**Finding the pressure that gives BaBr2 (Pnma) its target minimum direct gap**

Task for BaBr2 (Pnma): tune the pressure until the minimum direct gap hits 6.51 eV, within 0.04 eV. All runs use GLLB-SC in GPAW 26.7.0. We take structures that were relaxed beforehand with PBEsol, not with the method of these calculations. The only settings we can calculate are 0, 2, 4 and 8 GPa.

We start at 0 GPa and get 7.35 eV. The first run sits at an end of the available settings and comes out too high. That leaves settings on one side only. Next is 4 GPa, which gives 6.78 eV.

Right direction, too short a step. The next run at 8 GPa gives 6.53 eV. That is within the tolerance. The search takes three runs in total.